Finding the biaxial strain in the (001) plane that gives In5CuSe8 (P-42m) its target strain normal to the plane

The question for In5CuSe8 (P-42m) is at which biaxial strain in the (001) plane its strain normal to the plane reaches -1.00 %, within 0.20 %. We answer it with PET-OMAD-S calculations in UPET 0.3.1. Keep in mind that the calculations can only be done at -2, -1, +1 and +2 %.

Starting point: +2 %, which gives -2.23 %. So far the result is too low. We know that a crystal that is stretched in a plane usually gets thinner across it, so that points to -1 % as the next setting. It gives 1.10 %. A straight line through the last two runs reaches the target at about +0.9 %. The nearest available setting is +1 %, which gives -1.11 %. That result is within the tolerance, which wraps up the search after three runs.